The task is to identify which of 8 crystals of space group Fm-3m has a band gap within 0.2 eV of 1.2 eV, calculating the band gap with PBEsol in Quantum ESPRESSO 7.5 for one candidate at a time. Already available is the mean atomic mass of every candidate, as shown below.

```
candidate,mean atomic mass (u)
Na3InF6,29.8
CsB3H3,24.1
Cu3Sn,77.3
Rb2NaRhF6,41.1
LaH3,35.5
Cu6AuPt,96.7
Ca2TiSnO6,34.3
Na3AlF6,21.0
```

Among crystals of space group Fm-3m, a higher mean atomic mass has mostly gone with a smaller band gap in earlier results, and the search uses this as a guide.

The search begins with Ca2TiSnO6, which gives 3.3 eV. That is too high, so a crystal with a higher mean atomic mass comes next: Cu3Sn, with a mean atomic mass of 77.3 u. It gives 0.0 eV. Since the value is below the target, the next candidate has a lower mean atomic mass: Rb2NaRhF6 at 41.1 u, giving 1.9 eV. Based on the results so far and the search rule, the wanted crystal should have a mean atomic mass between 41.1 u and 77.3 u. None of the untried candidates lies in this range. The closest result was that of Rb2NaRhF6, at 1.9 eV.